The aim was to find which of 10 crystals of space group Imm2 that contain oxygen had a minimum direct gap of 3.8 eV, within 0.1 eV. The minimum direct gap was calculated with PBE in GPAW, one candidate at a time. Values of the formation energy, taken from earlier calculations, were available for all candidates and are listed below.

\begin{tabular}{lr}
\hline
candidate & formation energy (eV/atom) \\
\hline
BaCaSn2O6 & -2.1583 \\
Na2Bi2SeO3 & -1.0909 \\
ScPb2AsO6 & -1.7235 \\
BaCaZr2O6 & -3.2595 \\
ZrTiPb2O6 & -2.3747 \\
ScPb2BiO6 & -1.5966 \\
NaLaZr2O6 & -3.1860 \\
SrHfAl2O6 & -2.9907 \\
LaYAl2O6 & -3.2467 \\
ScPb2SbO6 & -1.8394 \\
\hline
\end{tabular}

Among crystals of space group Imm2 that contain oxygen, a higher formation energy had mostly gone with a smaller minimum direct gap in earlier results, and the candidates were chosen accordingly.

First, ScPb2SbO6 was calculated, giving 2.9 eV. Since the value was below the target, the search moved to a lower formation energy with ZrTiPb2O6, at -2.3747 eV/atom, which gave 2.8 eV. With ZrTiPb2O6, the result went the wrong way despite the rule of thumb, which showed that the formation energy alone did not settle the matter. The search was continued. A result that low called for a lower formation energy. The next candidate, NaLaZr2O6, with a formation energy of -3.1860 eV/atom, gave 3.8 eV. This crystal was the one sought, and no further candidates were examined.